### Worked exercise: searching crystals that contain bromine for a given band gap

The task is to find, among 10 crystals that contain bromine, one whose band gap is 2.4 eV to within 0.1 eV. Each candidate is calculated in turn with PBE+D3(BJ) in GPAW. Before these calculations, the structures were relaxed with a different method, PBE.

For each candidate, the mean atomic mass is known in advance. It is listed here.

```
candidate   structure  mean atomic mass (u)
Cs2InBiBr6      Fm-3m                106.90
Li6Br3N          C2/m                 29.54
Rb3BrCl2        P-6m2                 67.87
Ag6BrClO2      P4/mmm                 79.46
Cs2SnI3Br3       Fmm2                111.66
Cs2SrZnBr6       I4/m                 89.82
Cs2SnPbBr6     P4/mmm                107.12
Hg2AsBr          P3m1                139.00
CuAgBr2           R3m                 82.81
KLaBr2Cl2         R3m                 68.12
```

Earlier calculations on crystals that contain bromine show that the band gap mostly decreases as the mean atomic mass increases. This rule, which we apply only to crystals that contain bromine, guides the choice.

We start with CuAgBr2. The calculation gives 0.4 eV. We are below the target, so we move to Li6Br3N, with a lower mean atomic mass of 29.54 u. Its result is 2.4 eV. This is the crystal we were looking for, so the search ends after two runs.